Problem: determine the pressure that gives TiWGe (P-62m) a lattice parameter c of 3.19 Å ± 0.01 Å. Method: PET-OMAD-S, as run in UPET. The admissible settings are 0, 3, 6 and 12 GPa, and no values between them are computed.

At 0 GPa, the starting point, the result is 3.29 Å. The current value is too high, and pressure usually shortens the lattice parameters. Accordingly, 3 GPa is chosen next. It gives 3.26 Å. A linear estimate gives about 10.0 GPa. The next run uses the nearest available setting, 12 GPa, and yields 3.19 Å. Since this value is within the tolerance, no further run is needed. In total, the search took three runs.